Which of the crystals of space group I-4m2 meets a set longitudinal speed of sound

The goal is a longitudinal speed of sound of 6.595 km/s, within 0.200 km/s, among 12 crystals of space group I-4m2. Each candidate is calculated in turn, using LDA in VASP. Below, each candidate is listed with its mean nearest-neighbour distance from earlier calculations.

| candidate | mean nearest-neighbour distance (Å) |
|---|---|
| GaIn2P3 | 2.4409 |
| TaSi2C3 | 1.9241 |
| LuTaO4 | 1.9913 |
| HfSiO4 | 1.8176 |
| Zn3Te2Se | 2.5211 |
| Hf2SiSnO8 | 1.8276 |
| TiSi2C3 | 1.9046 |
| Al3AsP2 | 2.3765 |
| GaB2PN2 | 1.7599 |
| Ga5SbAs2P2 | 2.4084 |
| Si2Ge3C | 2.2177 |
| SnSiO4 | 1.8224 |

Earlier results for crystals of space group I-4m2 show that those with a larger mean nearest-neighbour distance mostly have a lower longitudinal speed of sound. This guides the choice of candidates.

The first candidate is LuTaO4, with a longitudinal speed of sound of 5.469 km/s. With the result too low, we turn to HfSiO4, which has a smaller mean nearest-neighbour distance (1.8176 Å). Result: 6.880 km/s. A straight line through the last two results puts the target at a mean nearest-neighbour distance of about 1.8527 Å. Of the candidates left, Hf2SiSnO8 comes nearest with 1.8276 Å, and it gives 6.532 km/s. Here the search ends, since this is the crystal that was looked for.